**The biaxial strain in the (010) plane that gives TaNbO5 (Pmc2_1) a chosen density**

The task is to find a biaxial strain in the (010) plane for TaNbO5 (Pmc2_1). At that biaxial strain in the (010) plane, the density should be 4.59 g/cm³, within 0.02 g/cm³. Calculations with r2SCAN in VASP answer this. The settings at which a calculation may be performed are restricted to -1.5, 0, +1.5 and +3 %.

A first calculation at 0 % gives 4.87 g/cm³.

So far the result was too high. It is known that stretching a crystal usually lowers its density. That pointed to +3 % as the next setting. The run gave 4.60 g/cm³.

This result is within the tolerance. In total the search used two runs.